Which pressure brings the lattice parameter c of Si3Sn (P3m1) to 27.031 Å, within 0.050 Å? Calculations with PET-OMat-S in UPET 0.3.1 can answer this. Runs are possible at 0, 1.5, 3 and 6 GPa and at no other settings.

At 0 GPa, the calculation gives 27.455 Å. At this point the result is too high. It is known that pressure usually shortens the lattice parameters, so the search moves to 3 GPa. This gives 27.151 Å. Still short of the target, though moving the right way. A run further along, at 6 GPa, gave 26.914 Å. This concludes the search without success. The results for 3 GPa and 6 GPa lie on either side of the target of 27.031 Å, and no setting exists between them, but both miss the tolerance. Closest is 6 GPa, which gives 26.914 Å. Linear interpolation puts the target at approximately 4.5 GPa.